Biaxial strain in the (001) plane required for a given volume per atom of YSc4N5 (Immm)

The question is which biaxial strain in the (001) plane gives YSc4N5 (Immm) a volume per atom of 12.75 Å³, allowing 0.06 Å³. It is settled by PBE calculations in Quantum ESPRESSO. The data cover the settings -3, -1.5, 0, +1.5 and +3 % and no others.

Starting at 0 % yields 12.15 Å³. At this point the value is too low. From physics, stretching a crystal usually gives it more volume, so +1.5 % comes next, with a result of 12.44 Å³. The last two runs, joined by a straight line, point to roughly +3.1 %. +3 % is the closest setting available and yields 12.73 Å³. Here the result is close enough to 12.75 Å³ to fall within the tolerance, which ends the search.

In the table that follows, each run is given in the order it was carried out.

```
strain (%)	volume per atom (Å³)
0	12.15
1.5	12.44
3	12.73
```